Search for the strain along [0001] under uniaxial stress that brings the volume per atom of NbN (NiAs type) to 10.426 Å³, within 0.007 Å³. The values are calculated with PBEsol in GPAW. Only the following settings are available: 0, +0.8, +1.6 and +2.4 %.

The first run is at 0 %. It gives 10.373 Å³. Because stretching a crystal usually gives it more volume and the current value is too low, the next setting to try is +1.6 %. This yields 10.470 Å³. By a linear estimate the target lies near +0.87 %. The nearest setting available is +0.8 %. Result: 10.421 Å³. This lies within the tolerance. The search ends.